At what biaxial strain in the (0001) plane does the density of Cd2SO (P3m1) come to 5.588 g/cm³, within 0.009 g/cm³? I answered this with PBEsol calculations in GPAW. Only a fixed set of settings was available for the calculations, namely 0, +1.2, +2.4 and +3.6 %, so the answer has to be one of these.

At 0 %, the first calculation gives 5.654 g/cm³. It is known that stretching a crystal usually lowers its density. As the result up to this point was too high, this pointed towards +2.4 %, which gave 5.530 g/cm³. A linear estimate from the last two runs puts the target at roughly +1.3 %, so the next run was at +1.2 %, the closest setting available. It gives 5.589 g/cm³. As this falls within the tolerance, no further runs were needed.